At what strain along [100] under uniaxial stress does the mean nearest-neighbour distance of Si7C (Pm) come to 2.1108 Å, within 0.0010 Å? Calculations with Tersoff in LAMMPS 22 Jul 2025 answer this. The runs are restricted to -4.5, -3, -1.5 and 0 %.

A first calculation at 0 % yields 2.1244 Å. With the current value too high, the search moves to −1.5 %, because stretching a crystal usually moves its atoms apart. This setting gives 2.1172 Å. A linear estimate places the target at about −2.8 %. The run at the nearest setting, −3 %, yields 2.1105 Å. The target of 2.1108 Å is thus met within the tolerance.